The task: find, among 8 crystals that contain silver, a crystal whose effective electron mass is 0.11 mₑ, within 0.02 mₑ. Each candidate gets its own rSCAN calculation in VASP. The structures come from an earlier relaxation with PBEsol.

Previous calculations supply the band gap for all candidates, which the table shows.

| candidate | structure | band gap (eV) |
|---|---|---|
| CrAgO2 | C2/m | 1.6 |
| CsAg2Br3 | Cmcm | 2.6 |
| AgAuS | Cmcm | 0.5 |
| CsAgO | Cmcm | 1.6 |
| AgBi2S3Cl | P2_1/m | 0.9 |
| AgBi2S3Br | P2_1/m | 0.9 |
| Ag4Cl3F | P4/mmm | 1.1 |
| LiAgS | Cmcm | 2.1 |

For crystals that contain silver, earlier results link a larger band gap to a larger effective electron mass in most cases. We let this steer the search. First we calculate LiAgS, which gives an effective electron mass of 0.36 mₑ. Too high. A smaller band gap should help, so we try CrAgO2 (1.6 eV) and get 0.89 mₑ. The result for CrAgO2 moves away from the target, against the rule of thumb, so the band gap does not decide everything. We need a lower value, so we choose AgBi2S3Cl, with a smaller band gap of 0.9 eV. Its result is 0.32 mₑ. A straight line through the last two results puts the target at a band gap of about 0.6 eV. Of the candidates left, AgAuS comes nearest (0.5 eV), and it gives 0.12 mₑ. So this is the crystal we want. The search takes four runs in total.